# A search of crystals of space group P6_3/mmc for a given mean nearest-neighbour distance

Which of 13 crystals of space group P6_3/mmc has a mean nearest-neighbour distance of 2.684 Å, within 0.020 Å? The mean nearest-neighbour distance is calculated for one candidate at a time with rigid-ion Morse in LAMMPS 22 Jul 2025. The mean atomic mass of each candidate is already known and is listed below.

| candidate | mean atomic mass (u) |
|---|---|
| BaZrO3 | 55.3 |
| LiAlO2 | 16.5 |
| BaGeO3 | 51.6 |
| BaSnO3 | 60.8 |
| GeO2 | 34.9 |
| TiO2 | 26.6 |
| SrTiO3 | 36.7 |
| BaO | 76.7 |
| BaTiO3 | 46.6 |
| SiO2 | 20.0 |
| Mg2ZnO3 | 27.0 |
| SnO2 | 50.2 |
| CuScO2 | 35.1 |

Earlier results for crystals of space group P6_3/mmc show that those with a higher mean atomic mass mostly have a larger mean nearest-neighbour distance. This guides the choice of the next candidate.

The first candidate is BaZrO3, with a mean nearest-neighbour distance of 2.250 Å. The value is too low. We move to a higher mean atomic mass and take BaO (76.7 u), which gives 2.693 Å. This crystal is the one that was looked for, so the search ends here.